## Screening crystals that contain praseodymium for a given net spin moment per atom

Among 14 crystals that contain praseodymium, which one comes to a net spin moment per atom of 0.66 μB, within 0.02 μB? To find out, PBE calculations are run in VASP 6.6.1, one crystal at a time.

From previous calculations, the densities of states near the Fermi level of the candidates are:

| candidate | structure | DOS within 0.2 eV of the Fermi level (states/eV per atom) |
|---|---|---|
| Na2PrTe2F | Cmmm | 1.0 |
| PrYAl4 | F-43m | 1.7 |
| PrAl2Ga2 | I4/mmm | 1.1 |
| PrCuO2 | R-3m | 1.2 |
| PrY | R-3m | 3.5 |
| PrRu2Si2 | I4/mmm | 1.2 |
| PrTl3 | Cu3Au type | 1.5 |
| PrN | rock salt | 2.7 |
| PrInPdO4 | I4mm | 0.6 |
| Pr2VCrO6 | P4/mmm | 1.8 |
| PrNi2Sb2 | I4/mmm | 1.9 |
| PrAuSn | P6_3/mmc | 1.9 |
| PrTiO3 | R-3c | 1.2 |
| PrSbTe | P4/nmm | 1.6 |

Among crystals that contain praseodymium, a higher density of states near the Fermi level has mostly gone with a larger net spin moment per atom in earlier results. The search uses this to pick candidates.

Candidate 1 is Pr2VCrO6. The calculation gives 0.89 μB. Too high, so a lower density of states near the Fermi level is wanted next. PrRu2Si2, with 1.2 states/eV per atom, gives 0.43 μB. Through the last two results a straight line suggests a density of states near the Fermi level near 1.5 states/eV per atom. PrTl3, at 1.5 states/eV per atom, is the nearest of the remaining candidates and gives 0.65 μB. Since this lies within the tolerance, the search ends with this crystal.